Finding the biaxial strain in the (001) plane that gives FeCoB (Ima2) a chosen mean nearest-neighbour distance

For FeCoB (Ima2), the question is at which biaxial strain in the (001) plane the mean nearest-neighbour distance reaches 2.1116 Å, within 0.0010 Å. Calculations with PBEsol in VASP answer it one run at a time. Only the following settings can be computed: -1.6, -0.8, 0, +0.8 and +1.6 %.

The first run, at 0 %, gives 2.1039 Å. It is known that stretching a crystal usually moves its atoms apart. Because the result obtained so far is too low, the next run uses +0.8 %, and it yields 2.1092 Å. The direction was right and the step too small. At +1.6 %, further along, the result is 2.1145 Å. The target of 2.1116 Å falls in the gap between two neighbouring settings, +0.8 % and +1.6 %. Both results stay outside the tolerance, so no setting qualifies. The best available is +0.8 %, giving 2.1092 Å, while a straight-line estimate between the two points to about +1.16 %.